Among 9 films that contain sulfur, I looked for one with an electron affinity of 3.9 eV, give or take 0.1 eV. Each candidate was calculated separately with HSE06@PBE in GPAW. For the geometries, I used structures that had already been relaxed with PBEsol, a different method. Here is the band gap for each candidate, taken from earlier calculations:

| candidate | crystal structure | film | band gap (eV) |
|---|---|---|---|
| BaZrS3(100) | Pnma | 7.1 Å | 2.769 |
| MgCdSeS(11-20) | P3m1 | 16.7 Å | 2.968 |
| PbSO3(010) | P2_1/m | 8.0 Å | 3.721 |
| NaBiS2(010) | Fdd2 | 8.7 Å | 1.325 |
| Hg5Te2S3(110) | – | 10 Å, Te at the surface | 0.856 |
| Hf2SO3(100) | – | 10 Å, S at the surface | 2.627 |
| Na2SO4(001) | Fddd | 9.3 Å | 6.561 |
| Pb5SeS4(010) | Immm | 8.9 Å | 1.329 |
| ZnHgS2(11-20) | P3m1 | 3.9 Å | 3.241 |

For films that contain sulfur, earlier results suggest that those with a larger band gap mostly have a smaller electron affinity. That helps narrow down which candidate to try.

The first calculation is for PbSO3(010). It gives 3.1 eV. The value falls short, so the search moves to a smaller band gap. Hf2SO3(100), with 2.627 eV, comes out at 4.6 eV. The linear estimate from the last two results is a band gap of about 3.138 eV. ZnHgS2(11-20) comes closest among those left, with 3.241 eV, and gives 3.6 eV. A straight line through the last two results puts the target at a band gap of about 3.057 eV. Of the candidates left, MgCdSeS(11-20) is closest (2.968 eV), and it gives 3.9 eV. This one meets the target of 3.9 eV, so the search ends here after four runs.